Finding the strain along [100] under uniaxial stress at which ZrTi3Si8 (Amm2) reaches a target volume per atom

The task is to tune the strain along [100] under uniaxial stress for ZrTi3Si8 (Amm2) until its volume per atom is 14.443 Å³, give or take 0.010 Å³. Each run is a PBEsol calculation in the unnamed plane-wave code. The available settings are -1.5, -0.75, 0, +0.75 and +1.5 %. No other values can be run.

We start at 0 %. The result is 14.539 Å³. The current result is too high. We know that stretching a crystal usually gives it more volume. So we move to -1.5 %. The result there is 14.437 Å³. That is close enough to 14.443 Å³. We stop here. Interpolated between runs: 14.443 Å³ at about -1.412 %.